Among 12 crystals of space group P-43m, one is to be found whose shear modulus equals 44.8 GPa within a tolerance of 3.0 GPa. The candidates are calculated one after another, with PET-MAD-S 1.6 in UPET.

The volume per atom of each candidate is known from earlier calculations and is listed in the table below.

| candidate | volume per atom (Å³) |
|---|---|
| Ti4PdPt3Ge4 | 17.5 |
| Al3GaP4 | 20.5 |
| AlGa3Bi4 | 32.2 |
| SiGe4Sn3 | 26.9 |
| Si4GeC3 | 12.5 |
| Si3Ge5 | 21.8 |
| Ti4PdPt3Sn4 | 19.7 |
| Ti4PdPt3Si4 | 16.7 |
| In4AsP3 | 26.4 |
| Sn5C3 | 20.2 |
| SiSn3C4 | 14.5 |
| Cu4I3Br | 26.1 |

Among crystals of space group P-43m, a larger volume per atom has mostly been found to go with a lower shear modulus. The choice of candidates is guided accordingly.

The first candidate is Si4GeC3, and its shear modulus is found to be 130.2 GPa. The value lies above the target. A candidate with a larger volume per atom is therefore needed, and SiGe4Sn3, with 26.9 Å³, is calculated, giving 29.2 GPa. A straight line through the last two results puts the target at a volume per atom of about 24.7 Å³. Of the remaining candidates, Cu4I3Br comes nearest (26.1 Å³), and it gives 14.3 GPa. The result for Cu4I3Br has moved away from the target, contrary to the rule of thumb, so the volume per atom is evidently not all that matters. The search is nevertheless continued. A value below the target calls for a crystal with a smaller volume per atom. The choice falls on Al3GaP4 (20.5 Å³), which yields 47.9 GPa. A value above the target calls for a crystal with a larger volume per atom. The choice falls on Si3Ge5 (21.8 Å³), which yields 44.9 GPa. This result is within the tolerance of the target, so the search among the crystals is complete.